**Volume per atom of MgCdTe2 (R3m) as a function of biaxial strain in the (0001) plane**

At which biaxial strain in the (0001) plane does the volume per atom of MgCdTe2 (R3m) reach 33.432 Å³, within 0.060 Å³? We answer this with PBEsol calculations in VASP. Calculations are available only at -3, -2, -1 and 0 %.

Starting at 0 % gives 33.798 Å³. The current value is too high, and stretching a crystal usually gives it more volume. The search therefore moves to -2 %, with 33.035 Å³. A linear estimate from the last two runs points to about -1.0 %. We run the nearest setting, -1 %, and obtain 33.417 Å³. With this result within tolerance, the search for 33.432 Å³ ends.

The complete sequence of runs is given in the following table.

```
strain (%),volume per atom (Å³)
0,33.798
-2,33.035
-1,33.417
```